Finding a match in band gap among crystals that contain indium

I wanted one of 10 crystals that contain indium with a band gap of 4.058 eV, within 0.200 eV. The candidates were calculated one by one with HSEsol in the unnamed plane-wave code. Before these calculations, the structures had been relaxed with PBEsol, which is another method. For each candidate, the mean atomic mass is already available:

```
candidate             mean atomic mass (u)
YSc2In2N5 (C2/m)                        48
AlGa2In3N6 (P31m)                       50
Y2InN3 (P-3m1)                          56
GaIn4Sb3As2 (R3m)                      104
Ga4In4BiSb3As4 (R3m)                   101
Y2GaInO6 (P-6m2)                        46
Al2In3Sb5 (Imm2)                       101
GaInBiAs (R3m)                         117
Li2YInO4 (I-4m2)                        35
AlGa2In3P6 (C2)                         58
```

Among crystals that contain indium, the earlier data show mean atomic mass and band gap mostly moving in opposite directions: a higher mean atomic mass usually means a smaller band gap. The choice of candidates follows that.

1. First up: GaIn4Sb3As2, with a band gap of 0.000 eV.
2. That's too low, so next is a crystal with a lower mean atomic mass: Y2GaInO6, at 46 u. It gives 3.814 eV.
3. The value falls short, so the search moves to a lower mean atomic mass. Li2YInO4, with 35 u, comes out at 3.995 eV.

It's within the tolerance, so this is the one. Total: three runs.